This page tracks a search for the pressure that brings the volume per atom of TiTa2Co9 (P4/mmm) to 11.15 Å³ within 0.02 Å³, with each run done in VASP at the PBEsol level. The calculations can only be carried out at 0, 2.5, 5, 7.5 and 10 GPa, so the answer has to come from among these settings.

The first run, at 0 GPa, gives 11.34 Å³. Our current value is too high. Physics points the way here: pressure lowers the volume per atom. Following that, we moved to 5 GPa and obtained 11.14 Å³. That is close enough to the target of 11.15 Å³, and no further runs are needed.